The question addressed is which biaxial strain in the (100) plane brings the band gap of SnS2 (I-42d) to 2.58 eV, within 0.01 eV. Answers are obtained from HSE06@PBE calculations carried out in GPAW. The calculations were performed on structures that had been relaxed with LDA beforehand. Calculations are available only at the following settings: -4.5, -3, -1.5 and 0 %.

The search begins at 0 %, where the result is 2.60 eV. The initial calculation was made at an extreme setting and produced a value above the target. This leaves only settings on one side, and the search proceeds to -1.5 %, for which the result is 2.58 eV. The target of 2.58 eV is thereby met within the tolerance, and the search stops here.